### Reaching a set lattice parameter a in CuPd (CsCl type) by adjusting the pressure

Which pressure brings the lattice parameter a of CuPd (CsCl type) to 2.92 Å, give or take 0.01 Å? The answer comes from PBEsol calculations in GPAW 26.7.0. No values are stored for settings other than 0, 5, 10 and 20 GPa.

Starting at 0 GPa gives a value of 2.97 Å.

It is known that pressure usually shortens the lattice parameters. With the current value too high, the next setting is 5 GPa, and it gives 2.94 Å.

The last two runs, joined by a straight line, point to about 8.3 GPa. The nearest setting available is 10 GPa, and it gives 2.92 Å.

With the target of 2.92 Å met within the tolerance, the search ends.